Matching a desired band gap within a set of crystals that contain oxygen

The question here is which of 10 crystals that contain oxygen has a band gap of 4.688 eV, within 0.200 eV. The band gap is calculated one candidate at a time with r2SCAN+D4 in VASP. The geometries were taken from an earlier relaxation with PBE.

The mean atomic mass of each candidate is already known and is listed in the following table.

```json
[
  {"candidate": "AlGa2In3Cu6O12", "structure": "P-31m", "mean atomic mass (u)": 45.2},
  {"candidate": "SiO2", "structure": "P3_221", "mean atomic mass (u)": 20.0},
  {"candidate": "MgZnO2", "structure": "P3m1", "mean atomic mass (u)": 30.4},
  {"candidate": "Al3GaO6", "structure": "Cm", "mean atomic mass (u)": 24.7},
  {"candidate": "CaMgO2", "structure": "Fd-3m", "mean atomic mass (u)": 24.1},
  {"candidate": "La4Bi2O3", "structure": "P-6m2", "mean atomic mass (u)": 113.5},
  {"candidate": "SiO2", "structure": "P6_222", "mean atomic mass (u)": 20.0},
  {"candidate": "SiO2", "structure": "rutile", "mean atomic mass (u)": 20.0},
  {"candidate": "GaCuO2", "structure": "P3m1", "mean atomic mass (u)": 41.3},
  {"candidate": "Al2GaInO6", "structure": "P-6m2", "mean atomic mass (u)": 33.5}
]
```

In earlier results for crystals that contain oxygen, crystals with a higher mean atomic mass were mostly found to have a smaller band gap. This is taken into account when selecting the next candidate. Starting with SiO2 (P6_222), we obtain a band gap of 6.137 eV. That is above the target, so we choose Al2GaInO6, whose mean atomic mass of 33.5 u is higher. It gives 2.390 eV. From a linear estimate through the last two results, the target lies near a mean atomic mass of 25.2 u. The closest remaining candidate is Al3GaO6, at 24.7 u, which gives 4.252 eV. A straight line through the last two results places the target at a mean atomic mass of about 22.6 u. The closest remaining candidate is CaMgO2 (24.1 u), which gives 4.578 eV. This crystal therefore meets the requirement, which completes the search.